Which of 11 point defects in crystals that contain hafnium had a change in volume per atom of -1.5 %, within 0.2 %? To find out, we calculated the change in volume per atom of one candidate at a time, using r2SCAN+SOC in the unnamed plane-wave code. Before starting, we collected the distance to the site's neighbours of every candidate from earlier calculations, as shown in the following table.

```
candidate,crystal structure,defect,mean distance to neighbours (Å)
HfB2,P6/mmm,"Ta-doped, cell of 24 atoms",2.486
HfC,rock salt,"Na-doped, cell of 32 atoms",2.432
Hf2Ti5N7,C2/m,"Sn-doped, cell of 28 atoms",2.187
Hf4Co7Ge6,Im-3m,"Zr-doped, cell of 34 atoms",2.787
HfN,rock salt,"Sb-doped, cell of 54 atoms",2.320
Hf3N4,I-43d,"As-doped, cell of 28 atoms",2.722
HfTiSiC,Pm,"Ga-doped, cell of 32 atoms",2.609
HfWN2,P-6m2,25% Zr,2.359
HfSi,Pnma,25% Nb,2.700
HfNi2Si2,I4/mmm,"Ta-doped, cell of 45 atoms",2.940
ZrHf3,Pmm2,25% Nb,3.131
```

Our choice was guided by earlier results for point defects in crystals that contain hafnium. In those, a larger distance to the site's neighbours had mostly come with a smaller change in volume per atom. As the first candidate we took Ta-doped HfB2. The result was -1.2 %. We were above the target. Following the rule of thumb, we tried Ga-doped HfTiSiC, whose distance to the site's neighbours of 2.609 Å is larger. The result was 0.4 %. The result for Ga-doped HfTiSiC moved away from the target, against the rule of thumb. So the distance to the site's neighbours was not all that mattered. We continued the search. We were above the target. Following the rule of thumb, we tried As-doped Hf3N4, whose distance to the site's neighbours of 2.722 Å is larger. The result was 11.7 %. The calculation for As-doped Hf3N4 moved away from the target. This went against the rule of thumb, so the distance to the site's neighbours did not tell the whole story. The search continued. Since the value was too high, the next candidate needed a larger distance to the site's neighbours. We took ZrHf3 with 25% Nb (3.131 Å), which gave -1.5 %. This was the crystal we had been looking for, so the search stopped here.